### Tuning the mean nearest-neighbour distance of Al5AuW2 (P4/mmm) by pressure

Using PBE in VASP 6.6.1, we search for the pressure at which Al5AuW2 (P4/mmm) has a mean nearest-neighbour distance of 2.7035 Å, to within 0.0030 Å. Calculations are available only at 0, 5, 10 and 15 GPa.

We begin at 0 GPa, which gives 2.7513 Å.

It is known that pressure usually brings the atoms closer together. As the result was too high, the search moved to 10 GPa and obtained 2.7029 Å.

This result lies within the tolerance, which ends the search after two runs.

An interpolation between the runs puts the setting for exactly 2.7035 Å at about 9.88 GPa.